The question is which strain along [111] under uniaxial stress brings the minimum direct gap of CsAu (CsCl type) to 0.985 eV, within 0.004 eV. It is answered by LDA calculations carried out with VASP 6.6.1. Runs are available at -2.25, -1.5, -0.75 and 0 % and at no intermediate or further settings.

At 0 %, the first calculation gives 1.046 eV.
With the first run at the edge of the range giving too high a value, the search could only move in one direction. -0.75 % was therefore used next and gave 1.018 eV.
Drawing a straight line through the last two points puts the target near -1.63 %. The run at -1.5 %, the nearest available setting, gives 0.988 eV.
This is within the tolerance, so the search ends after three runs.